## TaCrAlC (P-3m1): setting the density through the choice of pressure

I searched for the pressure that gives TaCrAlC (P-3m1) a density of 9.402 g/cm³, accepting a deviation of 0.040 g/cm³. All runs used PBEsol with GPAW. Calculations can only be run at the following settings: 0, 5, 10, 15 and 20 GPa.

At 0 GPa, the calculation gives 8.983 g/cm³. Because pressure raises the density, and the current value is too low, the appropriate next step is 5 GPa. The run there gives 9.198 g/cm³. Drawing a straight line through the two most recent points puts the target near 9.7 GPa, so the next run is at 10 GPa, the closest setting available, and it yields 9.398 g/cm³. With the result inside the tolerance, the search stops at this point.

Below is a summary of every run mentioned above, listed in the order in which it was made.

| pressure (GPa) | density (g/cm³) |
|---|---|
| 0 | 8.983 |
| 5 | 9.198 |
| 10 | 9.398 |